WMo2C3 (Cm): mean nearest-neighbour distance controlled by thickness of a film with (010) faces

Question: at which thickness of a film with (010) faces does the mean nearest-neighbour distance of WMo2C3 (Cm) reach 2.1033 Å, within 0.0020 Å? Calculations with PBEsol in GPAW 26.7.0 answer it. The accessible settings are limited to 4.3, 5.8, 7.2 and 8.7 Å.

At 5.8 Å the first run gives 2.0783 Å. The result falls short of the target. A second run, at 8.7 Å, shows the direction and gives 2.1146 Å. The target lies between the results at 5.8 Å and 8.7 Å, so the next run is at 7.2 Å. It gives 2.1029 Å. That is within the tolerance. The search stops here, after three runs.